Here we look for a strain along [001] under uniaxial stress that brings the density of Hf3MoN2 (Amm2) to 12.34 g/cm³. The tolerance is 0.01 g/cm³. The runs use PBE in VASP. The calculations can be done at 0, +1.2, +2.4 and +3.6 %. No other settings are available.

At +3.6 %, the first run gives 12.27 g/cm³. With the value too low, we look to what we know: stretching a crystal usually lowers its density. This points to +1.2 %, which gives 12.42 g/cm³.

Draw a straight line through the last two results. It hits the target near +2.5 %. We run at +2.4 %, the closest setting we have, and get 12.34 g/cm³. Good, that is within the tolerance. No more runs are needed.